Finding the strain along [0001] under uniaxial stress that gives Ga3AlAs4 (P3m1) a target band gap

At what strain along [0001] under uniaxial stress does the band gap of Ga3AlAs4 (P3m1) come to 1.057 eV, within 0.010 eV? To find out, we ran r2SCAN calculations in VASP 6.6.1 at several settings. Runs are only possible at the following settings: 0, +1.2, +2.4 and +3.6 %.

Starting from 0 %, the result is 1.081 eV. The first run used the setting at the very end of the range, and its result came out too high. That leaves only the settings on one side of it, so the next run used +1.2 %, which gave 1.030 eV. We have to stop here without a match. The settings 0 % and +1.2 % sit next to each other, and their results bracket the target of 1.057 eV, but both miss it by more than the tolerance allows. The better one is 0 %, at 1.081 eV, and a straight line between them crosses the target near +0.6 %.